We want the biaxial strain in the (100) plane at which Co3NiSi4 (P2_1) has a density of 6.37 g/cm³. A deviation of up to 0.02 g/cm³ is acceptable. The calculations use PET-OMat-S in UPET 0.3.1. Runs are available only at 0, +1.5, +3 and +4.5 %.

The starting point is +1.5 %. There the value is 6.47 g/cm³.

At this point the value is too high. A known fact helps here: stretching a crystal usually lowers its density. It points the search toward +3 %. The value for +3 % is 6.36 g/cm³.

That result is close enough to the target of 6.37 g/cm³. The search stops here.